The task is to find, among 13 films that contain oxygen, one whose electron affinity is 4.485 eV, within 0.100 eV. I calculate candidates one by one with RPBE in SIESTA. These values use structures that I first relax with PBEsol. Here is the band gap for each candidate, as known from earlier calculations.

\begin{tabular}{lrrr}
\hline
candidate & crystal structure & film & band gap (eV) \\
\hline
LaLuY2O6(11-20) & P3m1 & 5.5 Å & 3.07 \\
HfSnO4(010) & P2\_1/m & 6.9 Å & 2.89 \\
TaCuO3(11-20) & R-3c & 10.3 Å & 1.30 \\
GeSnO4(001) & P2\_1/c & 9.8 Å & 0.86 \\
Al4SiO8(001) & C2/m & 7.4 Å & 2.51 \\
Ga2O3(100) & C2/m & 17.9 Å & 2.33 \\
Mg5ZnO6(100) & C2/m & 19.0 Å & 3.55 \\
Ti3Zn2O8(0001) & R-3m & 14.1 Å & 2.30 \\
PbSO3(010) & P2\_1/m & 5.3 Å & 3.38 \\
SiO2(110) & – & 9 Å, O at the surface & 3.43 \\
AlInO3(010) & Cc & 6.1 Å & 2.17 \\
HfTiO4(100) & C2/m & 10.1 Å & 2.31 \\
Nb2O5(100) & C2/m & 12.9 Å & 1.16 \\
\hline
\end{tabular}

For films that contain oxygen, earlier results show the electron affinity mostly falling as the band gap rises. I use this to pick the next candidate. First comes HfSnO4(010). Its electron affinity is 3.659 eV. Since the result lies below the target, I pick Ga2O3(100), whose band gap is smaller at 2.33 eV. It gives 4.524 eV. This lies within the tolerance, so the search ends with this crystal after two runs.